## Searching among crystals of space group Cm for a crystal with a set band gap

Among 13 crystals of space group Cm, I look for one whose band gap is 2.33 eV within 0.10 eV. Each candidate gets its own PBEsol calculation in GPAW 26.7.0. I took the structures from an earlier relaxation with r2SCAN.

The mean atomic mass of all candidates is known beforehand. It is given in the following table.

| candidate | mean atomic mass (u) |
|---|---|
| Zn3Cd5Se4S4 | 75 |
| Al5InN6 | 28 |
| Ga4Sb3As | 90 |
| Ti2NbWO8 | 42 |
| Ti3N2O3 | 27 |
| MgPb4Se2S3 | 111 |
| CaMg2CdS4 | 41 |
| AlGaIn2P4 | 56 |
| Pb2TeSe | 155 |
| MgTaVO6 | 39 |
| ZnHgSnTe3 | 128 |
| Si4Ge3Sn2C3 | 50 |
| ScAl3N4 | 23 |

In earlier results for crystals of space group Cm, the band gap mostly went down when the mean atomic mass went up. This guides the search.

1. First I calculate AlGaIn2P4 and get 1.16 eV.
2. Since this falls short, the next candidate should have a lower mean atomic mass. I choose ScAl3N4, at 23 u, and get 3.41 eV.
3. Drawing a straight line through the last two points, I expect the target near a mean atomic mass of 39 u. I take MgTaVO6, at 39 u the nearest one left, and get 2.33 eV.

That matches the target of 2.33 eV within the tolerance, and I stop after three runs.